The task is to find the pressure at which NaLiBrCl (R3m) has a volume per atom of 20.5 Å³, within 0.1 Å³. Calculations with optB88-vdW in CP2K 2026.2 provide the answer. Only the settings 0, 0.5, 1 and 1.5 GPa are available for runs.

At 0 GPa, the first calculation yields 21.5 Å³. So far the result is too high. We know that pressure lowers the volume per atom. This tells us which side to search, and the next run uses 0.5 GPa, which gives 21.1 Å³. The value moved toward the target but did not reach it. You continue to 1.5 GPa and get 20.5 Å³. The value is within the tolerance, and the search ends after three runs.

All runs from the steps above appear in the next table, in the order in which they were made.

```
pressure (GPa)	volume per atom (Å³)
0	21.5
0.5	21.1
1.5	20.5
```